MACE-MPA-0 calculations in MACE, done one candidate at a time, are used to find which of 10 crystals of three elements has a Young's modulus within 10.0 GPa of 518.5 GPa.

Earlier calculations provide the volume per atom of all candidates, listed here.

```
candidate,volume per atom (Å³)
Ga4InSb5 (I-4),30.976
TaRu2W (Pmmm),15.572
TlAuP2 (R3m),24.628
V6PN2 (P-31m),11.783
CaAg2O2 (C2/c),18.885
Co8PdRu (P2/c),11.807
CaPbO2 (P-6m2),16.180
VWAs2 (P-3m1),15.520
Co2RuMo (P4/mmm),12.551
Ta3NbC4 (C2/m),11.252
```

The choice is guided by earlier results for crystals of three elements, in which a larger volume per atom mostly goes with a lower Young's modulus.

1. TaRu2W is the first candidate. Its result is 205.2 GPa.
2. This is too low, so we move to a crystal with a smaller volume per atom: Ta3NbC4, with 11.252 Å³. It gives 525.2 GPa.

This crystal therefore meets the target of 518.5 GPa, and the search is complete.